## Finding the right strain along [0001] under uniaxial stress for a target band gap of GaAlN2 (P3m1)

At what strain along [0001] under uniaxial stress is the band gap of GaAlN2 (P3m1) equal to 4.185 eV, within 0.020 eV? We settle this with G0W0@PBE calculations in VASP 6.6.1. The crystal structures had been relaxed beforehand, using PBEsol. Only the settings 0, +1, +2 and +3 % can actually be computed here.

A first run at +3 % comes out at 3.959 eV. We started at the edge of the range and landed too low. From here the search can only go one way, so we try +2 %. This gives 4.081 eV. Drawing a straight line through the last two results, we expect the target at about +1.1 %. At +1 %, the nearest setting we can use, the result is 4.194 eV. That is within the tolerance, so the search ends here after three runs.